### Screening crystals that contain germanium by density

Which of 13 crystals that contain germanium has a density of 9.7 g/cm³, within 0.2 g/cm³? The density is calculated for one candidate at a time, with optB88-vdW in VASP.

We already have the mean atomic mass for all candidates:

| candidate | mean atomic mass (u) |
|---|---|
| Ge3Sn (P3m1) | 84.1 |
| Ru4Si3Ge (R3) | 70.1 |
| GeBi2Te4 (R-3m) | 143.0 |
| Ge3Sn (P-4m2) | 84.1 |
| Si2GeSn (P3m1) | 61.9 |
| CoNiGe2 (Pmc2_1) | 65.7 |
| RuGe (P2_13) | 86.8 |
| SiGe2C (P-4m2) | 46.3 |
| Ni4Si3Ge (Pm) | 49.0 |
| GeSeS (P3m1) | 61.2 |
| Si4GeC3 (P3m1) | 27.6 |
| TaGe (P6_3/mmc) | 126.8 |
| SiGe (R3) | 50.4 |

The choice is guided by earlier results. In crystals that contain germanium, a higher mean atomic mass mostly comes with a higher density.

For Si4GeC3, the first candidate, the calculation gives 3.4 g/cm³.

The value is below the target. Next is TaGe, with a higher mean atomic mass of 126.8 u. It gives 9.5 g/cm³.

That is close enough to 9.7 g/cm³. The search ends after two runs.